## Sifting through crystals that contain indium in pursuit of a given elastic constant C12

The task is to find, among 15 crystals that contain indium, one with an elastic constant C12 of 103.46 GPa, give or take 5.00 GPa. Candidates are calculated one by one with SevenNet-l3i5 in SevenNet.

Here are the candidates alongside their volume per atom, as found in earlier calculations.

| candidate | volume per atom (Å³) |
|---|---|
| AlInMo6 (Pm-3) | 16.055 |
| ScGa2InS6 (P-3m1) | 21.370 |
| Ga2In3Sb3As2 (R3m) | 31.425 |
| InCu3O2 (R-3m) | 15.477 |
| AlInCu2O4 (P-3m1) | 12.150 |
| HfTiInCuO6 (R3) | 12.177 |
| InSb (zinc blende) | 36.677 |
| Na2AlIn (F-43m) | 23.556 |
| Ga3In2N5 (R3m) | 13.457 |
| ScZnInO4 (R3m) | 13.092 |
| GaIn4As5 (R3m) | 28.503 |
| La2In8Co (P4/mmm) | 25.250 |
| MgScInC (P-6m2) | 18.898 |
| AlGaIn2O6 (P-6m2) | 11.627 |
| InBSb2 (R3m) | 26.645 |

Among crystals that contain indium, a larger volume per atom has usually gone together with a lower elastic constant C12. That pattern steers the search.

Beginning with GaIn4As5, we obtain an elastic constant C12 of 34.54 GPa.

Too low, so we turn to a smaller volume per atom, choosing MgScInC (18.898 Å³), which gives 29.82 GPa.

Here the rule of thumb fails: the value for MgScInC moves away from the target, so the volume per atom cannot be all that matters. The search carries on. Since the value is below the target, a crystal with a smaller volume per atom comes next. AlGaIn2O6, whose volume per atom is 11.627 Å³, yields 137.01 GPa.

Joining the last two results with a straight line gives a volume per atom of about 13.903 Å³ for the target, and among the remaining crystals Ga3In2N5 (13.457 Å³) lies nearest. Its result is 101.32 GPa.

That settles it: this is the crystal that meets the target of 103.46 GPa.